I looked for the pressure at which the maximum zone-centre phonon frequency without LO shift of LaAgO2 (P6_3/mmc) hits 723.3 cm⁻¹ (tolerance 6.0 cm⁻¹), using PBE in VASP 6.6.1. Runs are only available at 0, 5, 10 and 20 GPa.

Starting at 0 GPa: 595.3 cm⁻¹. Since the starting run used an extreme setting and fell short, everything left lies on one side of it. 10 GPa is next and gives 667.8 cm⁻¹. A linear estimate from the last two runs points to about 17.7 GPa, so I ran the nearest setting, 20 GPa: 722.8 cm⁻¹. That is within the tolerance, so the search stops here.

All runs, in the order they were made:

| pressure (GPa) | max. phonon at Γ, no LO shift (cm⁻¹) |
|---|---|
| 0 | 595.3 |
| 10 | 667.8 |
| 20 | 722.8 |